The task is to find the thickness of a film with (110) faces at which ZnSe (zinc blende) has an electron affinity of 3.823 eV, to within 0.020 eV. The electron affinity is calculated with PBEsol+D3(BJ) in GPAW. The structures used here come from an earlier relaxation with PBE. The available settings are 6.1, 10.1, 14.2 and 18.3 Å, and no other values can be run.

A first run is made at 18.3 Å, and it gives 4.276 eV. Next comes 14.2 Å, which gives 4.181 eV. It is chosen because the first run, made at the extreme setting, gave a value that was too high, so only settings on the opposite side are left to try. Since the last step helped but fell short, the next run goes further, to 10.1 Å, and gives 4.034 eV. The last step went the right way but not far enough, so the next run is at 6.1 Å, further on. It gives 3.821 eV. So 6.1 Å is the setting we were looking for: it gives 3.821 eV, which meets the target, and it took four runs to get there.